For SrSi2 (I4_1/amd), we search for the share of Sr replaced by La that brings the density of states near the Fermi level to 0.525 states/eV per atom, accepting any result within 0.010 states/eV per atom. All runs use LDA in VASP 6.6.1. Runs are available at 0, 25, 50, 75 and 100 % and at no other settings.

The first run, at 50 %, gives 0.381 states/eV per atom. This is too low. With a single run we cannot tell which direction to move, so a second run is made at 100 %. It gives 0.527 states/eV per atom. This is within the tolerance, so the search is complete.